Candidates among films with (11-20) faces for a chosen electron affinity

The search covers 8 films with (11-20) faces, and ends when a candidate with an electron affinity of 3.7 eV, within 0.1 eV, is found. Each HSE06@PBE calculation is done in GPAW 26.7.0. The crystal structures were relaxed beforehand with PBEsol. The band gap of each candidate, known from earlier calculations, is listed below.

```
candidate,crystal structure,film,band gap (eV)
LiAlO2(11-20),R-3m,5.6 Å,5.14
Al3AsP2(11-20),P3m1,3.9 Å,2.90
Cd2SeS(11-20),P3m1,8.4 Å,2.57
GeSe(11-20),R3m,21.5 Å,0.66
Mg3TeSeS(11-20),P3m1,4.2 Å,3.77
Mg2Zn2TeSe3(11-20),–,"8 Å, Te at the surface",3.28
K2Be2AsP(11-20),P-6m2,7.6 Å,2.31
Zn3Te2S(11-20),P3m1,6.2 Å,2.54
```

The choice is guided by earlier results for films with (11-20) faces: in these, the electron affinity is mostly smaller where the band gap is larger.

The search starts with Cd2SeS(11-20), which gives 4.0 eV.

As the result is too high, the search moves to a larger band gap, choosing Mg2Zn2TeSe3(11-20) (3.28 eV). This gives 3.3 eV.

A straight line through the last two results puts the target at a band gap of about 2.87 eV. Of the candidates left, Al3AsP2(11-20) comes nearest (2.90 eV), and it gives 3.5 eV.

The search ended without a match. Going by the results so far and the rule that guided the search, the wanted crystal should have a band gap between 2.57 eV and 2.90 eV, but none of the untried candidates falls within that range. The closest result was that of Al3AsP2(11-20), at 3.5 eV.